Target: a density of 3.41 g/cm³, within 0.09 g/cm³, among 10 crystals of space group P3m1. Each candidate is calculated in turn with PET-MAD-S 1.6+D3(BJ) in UPET. Known values of the mean atomic mass for the candidates:

| candidate | mean atomic mass (u) |
|---|---|
| TiSi3C4 | 22.5 |
| InB2N3 | 29.7 |
| ZnPbSe2 | 107.6 |
| Ga8Se7S | 71.4 |
| Ga7InAs8 | 75.1 |
| Ga2In2Se3S | 79.8 |
| AlGaSbP | 62.4 |
| Al2BP3 | 26.3 |
| Sn4Te3SeS4 | 88.7 |
| AlBN2 | 16.5 |

For crystals of space group P3m1, earlier results show mean atomic masses and densities rising together in most cases, and the choice of candidates follows this. We start with Ga7InAs8, which gives 5.39 g/cm³. The value is above the target. A candidate with a lower mean atomic mass, AlBN2 at 16.5 u, gives 3.36 g/cm³. AlBN2 meets the target with 3.36 g/cm³, after two runs.